### Crystals of space group Immm: looking for a given volume per atom

The task is to find which of 14 crystals of space group Immm has a volume per atom of 16.3 Å³, within 0.6 Å³. We calculate the volume per atom for one candidate at a time with PBE in GPAW. The following table gives the known mean atomic mass for each candidate.

```
candidate  mean atomic mass (u)
AlRu3                     82.55
Nb2CrN3                   46.64
HfTi4N5                   44.00
InSb                     118.29
ZrTaGe2                  104.36
ZrTi4N5                   35.27
GaSb                      95.74
Hf2SiSnO8                 52.65
Ge3PbO8                   46.09
Pd2Pt                    135.97
TiGe2                     64.38
ZrTi2C3                   37.17
Pt2Ir                    194.13
AlSb                      74.37
```

Among crystals of space group Immm, a higher mean atomic mass mostly goes with a larger volume per atom, according to earlier results. That helps us decide which candidate to try. We start with GaSb, which gives 23.9 Å³. To bring the result down, we choose ZrTi4N5, whose mean atomic mass of 35.27 u is lower. Its result is 10.1 Å³. A linear estimate from the last two results points to a mean atomic mass of roughly 62.44 u. The closest candidate left is TiGe2, at 64.38 u, which gives 16.3 Å³. Its value is close enough to 16.3 Å³, which makes it the crystal we wanted. The search took three runs.